**Searching among crystals of space group P4mm that contain molybdenum for a given bulk modulus**

The search concerns 10 crystals of space group P4mm that contain molybdenum. The aim is to find one with a bulk modulus of 139 GPa ± 5 GPa, calculating the candidates one at a time with PET-OMat-S in UPET 0.3.1. For each candidate, the formation energy is already available from previous calculations.

```
candidate  formation energy (eV/atom)
Nb2CrMoN2                       -0.70
TaMoSi3Ge                       -0.35
ScMnCoMo                        -0.06
NbCr2MoN2                       -0.48
TiAlWMo                         -0.19
NbW2Mo                          -0.06
Cr2WMoN2                        -0.24
Nb3Mo3CN5                       -0.59
HfWMo2N2                        -0.63
AlRhRuMo                        -0.47
```

Among crystals of space group P4mm that contain molybdenum, a higher formation energy has mostly gone with a lower bulk modulus in earlier results. The choice of candidates follows this. The calculation for AlRhRuMo, the first candidate, yields 226 GPa. The value lies above the target. Next comes TiAlWMo, which has a higher formation energy, namely -0.19 eV/atom, and gives 173 GPa. To bring the value down, a candidate with a higher formation energy is taken: ScMnCoMo, at -0.06 eV/atom. The result is 138 GPa. The target was 139 GPa. This crystal meets it within the tolerance, so the search stops here.